The target is a maximum zone-centre phonon frequency without LO shift of 190.20 cm⁻¹ for SnSe2 (CdI2 type), within 1.00 cm⁻¹. The setting to vary is the biaxial strain in the (0001) plane. Each run uses SevenNet-0+D3(BJ) in SevenNet 0.13.0. Only the following settings can be computed: -3, -1.5, 0, +1.5 and +3 %.

The search begins at -1.5 %. This gives 202.16 cm⁻¹. The result exceeds the target. We need a second point to see the trend. At 0 %, the value is 196.41 cm⁻¹. The linear estimate from the last two runs is about +1.6 %. We run the nearest setting, +1.5 %. The result is 190.27 cm⁻¹. The result is close enough to 190.20 cm⁻¹. No further run is needed.

Each run described above appears once in the next table. The rows follow the order of the calculations.

| strain (%) | max. phonon at Γ, no LO shift (cm⁻¹) |
|---|---|
| -1.5 | 202.16 |
| 0 | 196.41 |
| 1.5 | 190.27 |